Which of these 10 films that contain niobium has a density of states near the Fermi level of 0.41 states/eV per atom, within 0.02 states/eV per atom? We find out by calculating one candidate after another with PBEsol in the unnamed code.

For every candidate, the mean nearest-neighbour distance is available from earlier calculations. They are listed below.

```
candidate        crystal structure                     film  mean nearest-neighbour distance (Å)
ZrNb3C4(11-20)                R-3m                    6.4 Å                                2.121
TiNb2Mo3(101)               P4/mmm                   12.0 Å                                2.653
TaNb2WO8(010)                 Cmm2                   10.5 Å                                1.954
NbPSe(100)                    Immm                    5.1 Å                                2.432
TiNbC(11-20)                  P3m1                    4.6 Å                                2.036
HfTa2Nb2C5(010)                 Cm                    4.5 Å                                2.146
HfTaNbC3(110)                 I4mm                    4.5 Å                                2.169
Nb2WCN2(010)                  Amm2                    7.3 Å                                2.121
TiNbGe4(110)                  F222                    4.3 Å                                2.592
Zr2Nb3Rh5(101)                   –  11 Å, Zr at the surface                                2.686
```

In earlier results for films that contain niobium, mean nearest-neighbour distance and density of states near the Fermi level mostly rise together: a larger mean nearest-neighbour distance, a higher density of states near the Fermi level. That tells us where to look.

1. Starting with Nb2WCN2(010), we get a density of states near the Fermi level of 0.49 states/eV per atom.
2. Too high. So next a crystal with a smaller mean nearest-neighbour distance: TiNbC(11-20), whose mean nearest-neighbour distance is 2.036 Å. It gives 0.70 states/eV per atom.
3. TiNbC(11-20) moves us away from the target instead of toward it. The mean nearest-neighbour distance alone does not settle it. We go on searching. Since that is too high, we pick a crystal with a smaller mean nearest-neighbour distance, namely TaNb2WO8(010) at 1.954 Å. It gives 0.40 states/eV per atom.

That matches the target of 0.41 states/eV per atom, so this crystal is the one, found after three runs.